At which pressure does the change in volume per atom of Sr2ZnPdSi6 (Cm) reach -5.83 %, within 0.50 %? We answer this with revPBE calculations in SIESTA 5.4.2. We can run calculations at 5, 10, 15 and 20 GPa, and at no other settings.

At 10 GPa, the starting point, the result is -10.34 %. The result lies below the target. To learn which way to go, we add a run at 20 GPa, which gives -16.91 %. A linear estimate through the two most recent results points to about 3.1 GPa. At 5 GPa, the nearest setting available, we get -5.93 %. The result falls within the tolerance, which completes the search in three runs.